Using PET-MAD-S 1.6 in UPET 0.3.1, we calculate the longitudinal speed of sound of 11 crystals that contain tin one after the other until one reaches 5.259 km/s within 0.100 km/s.

For every candidate the mean atomic mass is already known. The table gives it.

| candidate | mean atomic mass (u) |
|---|---|
| Si3Ge2Sn (Imm2) | 58.04 |
| Pd2GeSn (Pmn2_1) | 101.05 |
| Si2GeSn (P31m) | 61.88 |
| Mg10Al3Sn (Cm) | 31.62 |
| Cd4Ge3SnAs8 (C2) | 86.60 |
| CuAg2Sn (P-6m2) | 99.50 |
| AuPdSn8 (C222) | 125.31 |
| Sc2AgSnN4 (P-6m2) | 46.56 |
| Sn3N4 (P6_3/m) | 58.88 |
| Ba3HfSn2O9 (P-3m1) | 64.79 |
| BeCuSn2As4 (I-4) | 76.21 |

The choice of the next candidate follows a trend seen in earlier results for crystals that contain tin: a higher mean atomic mass mostly comes with a lower longitudinal speed of sound.

The first candidate is Sc2AgSnN4, and its longitudinal speed of sound comes out as 6.160 km/s. This result is too high, so we turn to a crystal with a higher mean atomic mass: BeCuSn2As4, whose mean atomic mass is 76.21 u. It gives 4.356 km/s. Drawing a straight line through the two latest results, we expect the target at a mean atomic mass of roughly 61.37 u. Si2GeSn, with 61.88 u, lies nearest among the rest. It yields 5.341 km/s. With this crystal the search reaches its goal. It takes three runs in all.